# Finding the pressure that gives TaNi2 (I4/mmm) a chosen mean nearest-neighbour distance

The aim is to find the pressure that gives TaNi2 (I4/mmm) a mean nearest-neighbour distance of 2.554 Å, to within 0.003 Å. Runs with PET-MAD-S 1.6 in UPET settle the question. Runs are available only at the following settings: 0, 5, 10 and 15 GPa.

Starting at 0 GPa, the calculation gives 2.575 Å.

So far the result is too high. It is known that pressure usually brings the atoms closer together, which points the search toward 10 GPa. That run gives 2.537 Å.

A straight line through the last two runs reaches the target at about 5.5 GPa. The nearest available setting is 5 GPa, which gives 2.556 Å.

That falls within the tolerance, which completes the search in three runs.

All runs from this section are collected below, in the order in which they were made.

| pressure (GPa) | mean nearest-neighbour distance (Å) |
|---|---|
| 0 | 2.575 |
| 10 | 2.537 |
| 5 | 2.556 |